Using rev-vdW-DF2 in VASP 6.6.1, the biaxial strain in the (100) plane was adjusted from run to run to bring the density of Si4Ge2SnC3 (Imm2) to 4.27 g/cm³, within 0.01 g/cm³. The available settings are limited to -1, -0.5, 0, +0.5 and +1 %.

A first calculation at 0 % returns 4.23 g/cm³.

The value so far is too low. Since stretching a crystal usually lowers its density, the next run used -0.5 %, which gave 4.27 g/cm³.

As this is close enough to the target of 4.27 g/cm³, no further runs were needed.